Suppose we want the mean nearest-neighbour distance of AlIn4P5 (Imm2) to be 2.42 Å, give or take 0.01 Å. What pressure is needed? Calculations with PBE, using VASP, will tell us. Only the following settings are available for the runs: 0, 2, 4, 6 and 8 GPa.

Starting at 0 GPa, we obtain 2.50 Å. At the moment the value is too high. It helps to recall that pressure usually brings the atoms closer together. Following this, we choose 4 GPa, and the result is 2.45 Å.

If we draw a straight line through the last two results, it meets the target at roughly 6.4 GPa. We therefore run at 6 GPa, the closest available setting, and get 2.44 Å. The last two runs define a straight line, which crosses the target near 10.0 GPa. The closest setting on offer is 8 GPa. It gives 2.42 Å. This lies within the tolerance, so the search is finished after four runs.